# Finding the biaxial strain in the (0001) plane at which GaInP2 (P3m1) reaches a target volume per atom

The question: at which biaxial strain in the (0001) plane does the volume per atom of GaInP2 (P3m1) reach 22.2 Å³, within 0.1 Å³? We answer it with PBEsol calculations in SIESTA 5.4.2. The available settings are -2.4, -1.2, 0, +1.2 and +2.4 %. No other values can be run.

At 0 %, the first run gives 23.1 Å³.

So far the value is too high. Physics helps here: stretching a crystal usually gives it more volume. The next run therefore uses -1.2 % and gives 22.7 Å³.

Draw a straight line through the last two points. It hits the target near -2.7 %. The next run is at -2.4 % and gives 22.2 Å³.

The tolerance is met, and no further run is needed.